### A worked search: matching a target density among crystals that contain hafnium

Using PBEsol in the unnamed plane-wave code, we calculate the density of one candidate at a time, looking among 15 crystals that contain hafnium for one that gives 8.23 g/cm³ within 0.20 g/cm³.

Here is the mean atomic mass of each candidate, known before the search begins.

| candidate | structure | mean atomic mass (u) |
|---|---|---|
| Zr2HfTiO8 | I-42m | 44.73 |
| HfTa2CN2 | P3m1 | 96.74 |
| HfCo6Ge6 | P6/mmm | 74.45 |
| HfTi2SiO8 | Pm | 35.86 |
| HfTiTa2O8 | C222 | 59.69 |
| HfTiIr2Si4 | Pm | 90.39 |
| HfTi2C3 | Immm | 51.71 |
| HfZn3AlGa2 | P1 | 77.29 |
| YHf3Mn3Ge6 | P6mm | 94.23 |
| HfAg | P4/nmm | 143.18 |
| Hf3NbO8 | Pmm2 | 63.03 |
| HfNbN | P3m1 | 95.13 |
| Zr6Hf4VAlN12 | C2 | 62.80 |
| ZrHf2NbN4 | I-4m2 | 74.64 |
| ZrHfTi2MoN5 | Cm | 53.14 |

When we look at earlier results for crystals that contain hafnium, a higher mean atomic mass tends to go with a higher density. That gives us a sensible way to choose. Our first calculation is for HfTiTa2O8, with a result of 7.68 g/cm³. Too low. The next candidate should have a higher mean atomic mass, so we take Hf3NbO8, at 63.03 u, and get 9.69 g/cm³. To bring the value down toward the target, we try Zr6Hf4VAlN12, with a lower mean atomic mass of 62.80 u. The result is 9.31 g/cm³. The search is now finished, and it has not found the crystal we were after. From the rule behind the search and the values computed so far, the mean atomic mass should fall between 59.69 u and 62.80 u. Checking the remaining candidates shows that none of them is in this range. The nearest result came from HfTiTa2O8, at 7.68 g/cm³.